Question: at what biaxial strain in the (001) plane is the minimum direct gap of ZrHfGe2O8 (I-4) equal to 4.26 eV, within 0.03 eV? Method: PBEsol calculations with VASP. Only the settings -1.5, -0.75, 0, +0.75 and +1.5 % are available for runs.

A first run at 0 % gives 4.14 eV.

Too low. To learn which way to move, we run a second time at -1.5 % and get 4.38 eV.

A straight line through the last two runs reaches the target at about -0.75 %. The nearest available setting is -0.75 %, which gives 4.26 eV.

That is close enough to the target of 4.26 eV, and we are done after three runs.